Of 10 silver-doped crystals, one is sought whose change in volume per atom comes to -1.37 %, within 0.08 %. Each candidate is calculated in turn with PBE in VASP. The following table lists the distance to the site's neighbours for every candidate, taken from earlier calculations.

```
candidate	crystal structure	defect	mean distance to neighbours (Å)
Cd2SeSO8	Pm	Ag-doped, cell of 24 atoms	2.4011
Rb2Mg2BiSb	P4mm	Ag-doped, cell of 24 atoms	3.0169
Mg7Ti	P-6m2	Ag-doped, cell of 24 atoms	3.0883
PdIr2	I4/mmm	Ag-doped, cell of 27 atoms	2.7706
In	bcc	Ag-doped, cell of 32 atoms	3.1108
IrRu	R-3m	Ag-doped, cell of 32 atoms	2.7629
Mg2Cd4SeS5	P3m1	Ag-doped, cell of 36 atoms	2.5954
Si3GeO8	C2	Ag-doped, cell of 24 atoms	1.9797
MnPt3	Cu3Au type	Ag-doped, cell of 32 atoms	2.8215
LuInCu2	Heusler	Ag-doped, cell of 32 atoms	2.8159
```

Earlier results for silver-doped crystals show that those with a larger distance to the site's neighbours mostly have a smaller change in volume per atom. This guides the choice among the candidates. Starting with Ag-doped Rb2Mg2BiSb, the result is -0.67 %. Too high, so the search moves to a larger distance to the site's neighbours. The choice is Ag-doped In, with 3.1108 Å, which gives -1.39 %. This is the crystal that was looked for, and the search stops here.